**The effective hole mass of crystals that contain arsenic: a screening for a specified value**

This search aims to identify, among 8 crystals that contain arsenic, one whose effective hole mass equals 1.9 mₑ within 0.1 mₑ. The effective hole mass of each candidate is computed individually with PBEsol in SIESTA 5.4.2.

The following table gives, for each candidate, the band gap taken from earlier calculations.

| candidate | structure | band gap (eV) |
|---|---|---|
| Al4SbAs2P | R3m | 0.394 |
| B5Sb2AsN2 | C2 | 0.864 |
| Al2InAsP2 | P3m1 | 0.697 |
| CaSiAs2 | I-42d | 0.778 |
| YAs3O8 | Cm | 1.104 |
| Al2Ga3Sb3AsP | Cm | 0.376 |
| Sc2AsN | Cm | 1.020 |
| Li4Zn4As3P | P-43m | 0.954 |

Earlier results show a trend for crystals that contain arsenic: those with a larger band gap mostly have a larger effective hole mass. Candidates are chosen with this in mind.

1. The first calculation concerns Al2InAsP2. Its effective hole mass comes out at 0.2 mₑ.
2. This is below the target, so a crystal with a larger band gap is taken next. The choice is YAs3O8, whose band gap is 1.104 eV, and it gives 1.9 mₑ.

This lies within the tolerance, and the crystal is accordingly the one being looked for.